**The biaxial strain in the (0001) plane at which LuYO3 (P3m1) reaches a given band gap**

The task is to find the biaxial strain in the (0001) plane at which LuYO3 (P3m1) has a band gap of 5.721 eV, within 0.008 eV. The runs use HSE06 in Quantum ESPRESSO. The atomic positions and cells were relaxed with PBE before this step. Only the following settings are available: 0, +1.2, +2.4 and +3.6 %.

At 0 %, the first run gives 5.790 eV.
A value that is too high at an end setting leaves one direction open. The search takes that direction. +1.2 % gives 5.737 eV.
Right direction, too short a step. So +2.4 % is next. Result: 5.696 eV.
The target of 5.721 eV sits between two neighbouring settings, +1.2 % and +2.4 %. Neither result is within the tolerance. The best available choice is +1.2 %, which gives 5.737 eV. A linear estimate places the target at about +1.7 %.